**Screening crystals that contain gallium by maximum zone-centre phonon frequency without LO shift**

This search asks which of 12 crystals that contain gallium has a maximum zone-centre phonon frequency without LO shift of 1060.8 cm⁻¹ to within 30.0 cm⁻¹. Candidates are calculated one by one with LDA, using CP2K 2026.2. Each candidate's mean atomic mass is available in advance, as listed below.

```
candidate   structure  mean atomic mass (u)
GaInCu2O4       P-3m1                 46.95
ScGaN2         P4/mmm                 35.67
GaN         rock salt                 41.87
Ga2Te2S           R3m                 85.34
ScGaIn2O6          R3                 44.03
Ga2PN            P3m1                 46.11
Al2GaIn3P6       P3m1                 54.50
GaIn3H12         R-3m                 26.64
Ga3InS4          P3m1                 56.53
ZnGaCuSe3          Cm                 72.59
AlGaAg2Se4        I-4                 78.54
GaBN2           P-6m2                 27.14
```

For crystals that contain gallium, earlier results suggest that as the mean atomic mass rises, the maximum zone-centre phonon frequency without LO shift tends to fall. That helps in choosing which candidate to try.

1. First we calculate Ga2Te2S and obtain 273.2 cm⁻¹.
2. Too low, so we pick a lower mean atomic mass. For Ga2PN, with 46.11 u, we get 579.0 cm⁻¹.
3. That falls short. A crystal with a lower mean atomic mass is next, namely GaIn3H12 at 26.64 u, giving 1674.8 cm⁻¹.
4. A straight line through the last two results puts the target at a mean atomic mass of about 37.55 u. Of the crystals left, ScGaN2 comes nearest, at 35.67 u, and gives 568.2 cm⁻¹.
5. A straight line through the last two points reaches the target at a mean atomic mass near 31.65 u. The best match left is GaBN2, with a mean atomic mass of 27.14 u, which gives 1075.3 cm⁻¹.

This is the crystal we were after, which ends the search after five runs.